# Biaxial strain in the (10-10) plane as a means to set the minimum optical phonon frequency of Mo2C (CdI2 type)

The aim here is to find the biaxial strain in the (10-10) plane that gives Mo2C (CdI2 type) a minimum optical phonon frequency of 204.68 cm⁻¹, within 0.70 cm⁻¹. All runs use HSE06, in the unnamed code. The calculations cover only the settings -0.75, 0, +0.75 and +1.5 %.

The search starts at +0.75 %. This gives 195.95 cm⁻¹. The value is too low. The direction is not yet known. A second run at -0.75 % gives 205.02 cm⁻¹. This meets the target of 204.68 cm⁻¹ within the tolerance. The search is complete.